For AlGa2InSb4 (Pm), the share of Sb replaced by As that gives a lattice parameter c of 7.61 Å within 0.03 Å is determined with r2SCAN, using the unnamed code. The available settings are limited to 0, 25, 50, 75 and 100 %.

A value of 7.19 Å results from the initial run at 75 %. This is too low, and one run does not show which way to go, so a second run is made at 25 %. It gives 7.51 Å. From a straight line through the two most recent results, the target is expected near 9 %. At 0 %, the closest available setting, 7.62 Å is obtained. This lies within the tolerance of the target, and the search is stopped here.